We vary the biaxial strain in the (010) plane for AlNi (C2/m). The goal is an in-plane stress of −2.997 GPa, within 0.600 GPa. The calculations use EAM in LAMMPS. Only a fixed set of settings is available. These are -2, -1, +1 and +2 %.

At +2 %, the first run gives 5.995 GPa.

So far the result is too high. Since more stretching needs more tensile stress, we move to +1 %. The result is 3.055 GPa.

The last two runs give a linear estimate of about −1.1 %. The nearest available setting is −1 %. There we get −3.117 GPa.

At −1 %, the result is −3.117 GPa. This lies within the tolerance. The search ends after three runs.